### Finding a crystal of the required band gap among crystals of space group P1

Which of these 10 crystals of space group P1 comes to a band gap of 0.593 eV within 0.100 eV? Candidates are taken one at a time, with TPSS calculations in VASP. The geometries used here come from an earlier relaxation with PBEsol. The mean atomic mass is available for all the candidates, as follows.

| candidate | mean atomic mass (u) |
|---|---|
| Mg4SiGe2SnO12 | 29.1 |
| Sc2GeTe2Se2 | 82.2 |
| AlGa2In2As5 | 77.1 |
| ScInSiGeO7 | 33.9 |
| La2YScBe4O10 | 33.8 |
| Mg5ZnHg2Te4S4 | 76.7 |
| Si3Ge5 | 55.9 |
| AuPtGe7Sn | 101.9 |
| Zr2HfSi3N8 | 39.8 |
| MgZn2CdO4 | 41.4 |

Previous results suggest that, for crystals of space group P1, the band gap is mostly smaller where the mean atomic mass is higher. Candidates are picked with this in mind.

We begin with ScInSiGeO7. Its band gap is calculated as 3.606 eV. Above target, hence a candidate with a higher mean atomic mass: Sc2GeTe2Se2, with 82.2 u, giving 0.000 eV. A straight line through the last two results puts the target at a mean atomic mass of about 74.3 u. Of those left, Mg5ZnHg2Te4S4 (76.7 u) is nearest, and it gives 0.715 eV. The last two results, joined by a straight line, point to a mean atomic mass of about 77.6 u. Running AlGa2In2As5 (77.1 u), the nearest remaining, gives 0.590 eV. That matches the target of 0.593 eV. Search closed after four runs.